# Finding the biaxial strain in the (0001) plane at which AlGaInP3 (P3m1) reaches a wanted volume per atom

We look for the biaxial strain in the (0001) plane at which AlGaInP3 (P3m1) has a volume per atom of 22.65 Å³ (to within 0.05 Å³), using PBE in VASP. Runs can be performed at -3, -2, -1 and 0 %, but not at any intermediate setting.

We start at -1 %, which gives 22.30 Å³.

The result so far is too low. Since stretching a crystal usually gives it more volume, we move to 0 %, which gives 22.64 Å³. The result falls within the tolerance, and no further runs are needed.